To find which of 11 crystals that contain selenium reaches a band gap of 1.463 eV within 0.030 eV, the candidates are calculated in turn with LDA in CP2K 2026.2. Previous calculations have determined the formation energy of each candidate. These values are collected in the table below.

```
candidate           formation energy (eV/atom)
HgPb3Se4 (R3m)                           −0.22
Ge3Se2S (Immm)                           −0.25
TiMoTeSe2S (Pm)                          −0.82
Sb4SeS (P3m1)                            −0.11
YAgSe2 (P3m1)                            −1.21
Bi2TeSe2 (R-3m)                          −0.25
Sc2Ge2Se5 (P-3m1)                        −1.03
GeSn2Te3Se (Cm)                          −0.15
Mn2BiSbSe4I2 (Cm)                        −0.43
MoTeSe (P6_3mc)                          −0.42
Cd5HgTe4Se2 (P3m1)                       −0.35
```

The choice of candidates is guided by earlier results for crystals that contain selenium: there, a higher formation energy mostly comes with a smaller band gap. The first calculation is for Ge3Se2S. Its band gap comes out as 0.000 eV. The result is below the target. The search therefore moves to a crystal with a lower formation energy, YAgSe2 (−1.21 eV/atom), which gives 1.462 eV. That meets the target of 1.463 eV within the tolerance, and the search stops after two runs.